We want the strain along [0001] under uniaxial stress at which the band gap of Ga2O3 (R-3c) comes to 2.289 eV, give or take 0.009 eV, and we are finding it with PBE in VASP 6.6.1. Only -1.2, 0, +1.2 and +2.4 % are open to us as settings for the runs.

At 0 %, the starting point, the result is 2.344 eV. Too high so far. To see which way the value moves, we ran a second point at -1.2 % and got 2.384 eV.

The linear estimate from the two most recent runs is about +1.6 %, so we went to the nearest available setting, +1.2 %. That gives 2.284 eV. This is close enough to the target of 2.289 eV, and we stop after three runs.

All runs from this round are collected below, oldest first.

| strain (%) | band gap (eV) |
|---|---|
| 0 | 2.344 |
| -1.2 | 2.384 |
| 1.2 | 2.284 |